# Volume per atom of crystals of space group Cmcm: locating a target value

Among 13 crystals of space group Cmcm, we look for one with a volume per atom of 26.06 Å³, to within 1.00 Å³. Candidates are calculated one after another with MACE-MPA-0 in MACE.

The following table lists the mean atomic mass of the candidates, which is known beforehand.

```
candidate,mean atomic mass (u)
ZrSn2,110
BaMgSO,52
CsCuO,71
NiB,35
SnS,75
YMgGe,62
RbHgSe,122
NaFeF3,27
Ba4BiSb,147
CoB,35
Pd,106
CoNi2B3,35
SrHfO3,63
```

Within crystals of space group Cmcm, earlier results show that candidates with a higher mean atomic mass mostly have a larger volume per atom. The next candidate is chosen accordingly.

YMgGe is calculated first and gives 22.52 Å³.

The last result is too low, so the next candidate has a higher mean atomic mass: CsCuO, with 71 u. It gives 26.40 Å³.

The tolerance is met, and the search ends with this crystal.